We look for the share of Al replaced by Ga at which Al2Ru (Fddd) has a lattice parameter b of 8.18 Å, within 0.01 Å, and run r2SCAN calculations in VASP 6.6.1 to find it. Runs exist only at the following settings: 0, 25, 50, 75 and 100 %.

We start at 50 % and obtain 8.06 Å. That is too low, and one run does not show which way to go, so a second run follows at 100 %. It gives 8.19 Å.

That matches the target of 8.18 Å within the tolerance, and the search ends after two runs. Interpolating between runs puts exactly 8.18 Å at about 96.2 %.